Here is our question. Which of 10 crystals of four elements has a band gap of 2.59 eV, within 0.08 eV? We calculate the band gap for one candidate at a time, using r2SCAN+D4 in the unnamed code.

The next table shows one known value per candidate. It is the formation energy, taken from earlier calculations.

\begin{tabular}{lrr}
\hline
candidate & structure & formation energy (eV/atom) \\
\hline
Cs6TeSF2 & Fm-3m & -1.883 \\
Bi2SBr2O & P-4m2 & -0.851 \\
Zn2GaNO2 & Cmc2\_1 & -1.338 \\
Bi8Te3SeO8 & C2/m & -1.016 \\
AlGa4InN6 & R3 & -0.761 \\
Ba4Cu2Se3O3 & Cm & -1.783 \\
GaBSbN & P-6m2 & 0.584 \\
AlGa2AsP2 & P3m1 & -0.560 \\
In4TeSe2S & Pm & -0.621 \\
AgBiSbI & R3m & -0.200 \\
\hline
\end{tabular}

For crystals of four elements, a higher formation energy mostly goes with a smaller band gap. Earlier results show this. It helps us pick the next candidate. We start with Zn2GaNO2. The calculation gives 1.60 eV. The target is higher than this. We move to a crystal with a lower formation energy. That is Cs6TeSF2, at −1.883 eV/atom. The result is 2.64 eV. This is the crystal we were looking for. The search stops here.